We look among 14 crystals that contain scandium for one with a band gap of 1.062 eV, within 0.100 eV. Each candidate is calculated separately with PBE in CP2K. We did not relax the structures again, since they had already been relaxed with PBEsol.

The following table gives the known mean atomic mass of each candidate.

| candidate | mean atomic mass (u) |
|---|---|
| ScNbAlGaSb2 (Cm) | 79.7 |
| Sc2GaPt8Sb (R3m) | 153.5 |
| ScNbO4 (Cmmm) | 33.6 |
| ScHfGa2Mo2 (Amm2) | 92.5 |
| Sc6AlGaN8 (P3m1) | 29.9 |
| LuScAl2O6 (I-42m) | 37.0 |
| ScGaP2O8 (P-4) | 25.4 |
| YSc3Al2N6 (Cm) | 30.1 |
| Li2ScAg2 (C2/m) | 54.9 |
| Y2ScAlGaN5 (Cm) | 39.0 |
| YSc4In2N7 (Cm) | 42.6 |
| LaScNb2O8 (I-4) | 41.5 |
| Sc2FeRuO6 (R3) | 34.3 |
| LaScMn2O6 (P-3m1) | 39.0 |

Among crystals that contain scandium, a higher mean atomic mass has so far mostly gone with a smaller band gap. This guides the choice of the next candidate.

We start with ScNbAlGaSb2 and obtain 0.000 eV. The result is below target, so Li2ScAg2, with a lower mean atomic mass of 54.9 u, is next. It gives 0.000 eV. With the value too low, the next choice is Sc6AlGaN8, which has a lower mean atomic mass of 29.9 u and gives 0.910 eV. A straight line through the last two results puts the target at a mean atomic mass of about 25.7 u. Of the crystals left, ScGaP2O8 comes nearest (25.4 u), and it gives 4.979 eV. At this point the search has to stop. We were aiming for 1.062 eV, and the rule we followed, together with what the calculations gave, narrows the mean atomic mass to between 25.4 u and 29.9 u. No untried candidate sits in that interval. Of all four runs, the one for Sc6AlGaN8 came nearest, at 0.910 eV.